The search looks among 10 crystals of space group Pm-3m for one with a volume per atom of 10.04 Å³, to within 0.50 Å³. Candidates are calculated one after the other with r2SCAN in the unnamed code.

Already available for all candidates is the mean atomic mass, listed here:

```
candidate  mean atomic mass (u)
Al4Sb3As                  68.52
Hf3VN4                    80.31
Ti3CrN4                   31.45
Ca3InO                    50.21
Hf4C3N                    95.50
Ti4C3N                    30.19
TiCr3N4                   32.49
Zr4C3N                    51.87
Ba3InO                   108.56
InNi3N                    60.98
```

Among crystals of space group Pm-3m, a higher mean atomic mass has mostly gone with a larger volume per atom in earlier results, and the search uses this as a guide.

For the first candidate, Hf3VN4, the result is 11.20 Å³. That is too high, so a crystal with a lower mean atomic mass comes next: Al4Sb3As, whose mean atomic mass is 68.52 u. It gives 22.25 Å³. With Al4Sb3As, the value moved the wrong way despite the rule of thumb, showing that the mean atomic mass alone does not decide the outcome. The search continues from here. Since the value is too high, the search turns to a lower mean atomic mass, choosing Ti4C3N (30.19 u). It gives 9.95 Å³. Since the value is within the tolerance, this crystal is the answer, and no further crystals need to be checked.